## Finding the biaxial strain in the (001) plane at which YSc2InN4 (P2/m) reaches a chosen mean nearest-neighbour distance

For YSc2InN4 (P2/m), the question is what biaxial strain in the (001) plane gives a mean nearest-neighbour distance of 2.2866 Å, within 0.0020 Å. Runs at different settings were calculated in VASP 6.6.1 with PBEsol. Only a fixed set of settings is available for the runs, namely 0, +1.2, +2.4 and +3.6 %.

The search starts at 0 %, where the result is 2.2745 Å.

The current result is too low. From physics it is known that stretching a crystal usually moves its atoms apart. Following this, the next run used +1.2 % and gave 2.2878 Å. This meets the target of 2.2866 Å within the tolerance, and the search ends.